We want the volume per atom of RbInH8N4 (P4/n) at 10.96 Å³, within 0.03 Å³, and need the biaxial strain in the (001) plane that gets us there. Method: PET-MAD-S 1.6+D3(BJ), program: UPET. The available settings are limited to -1.5, -0.75, 0, +0.75 and +1.5 %, and the answer must be sought among these.

The first run, at -0.75 %, gives 11.40 Å³. The value so far is too high. Since stretching a crystal usually gives it more volume, the next run uses -1.5 %, which gives 10.97 Å³. This falls within the tolerance of the target, and the search ends after two runs.